**Finding a target volume per atom for YAl8Cu4 (I4/mmm) by varying the biaxial strain in the (100) plane**

We want to find the biaxial strain in the (100) plane at which YAl8Cu4 (I4/mmm) has a volume per atom of 15.6 Å³, allowing 0.1 Å³ either way. Each run is a calculation with PBE in Quantum ESPRESSO 7.5. Runs are available at -1, 0, +1 and +2 % and at no other settings.

A first calculation at 0 % yields 15.3 Å³.

The value so far is too low. We know that stretching a crystal usually gives it more volume, so the next setting to try is +1 %. It gives 15.6 Å³.

That result is close enough to 15.6 Å³, and we can stop.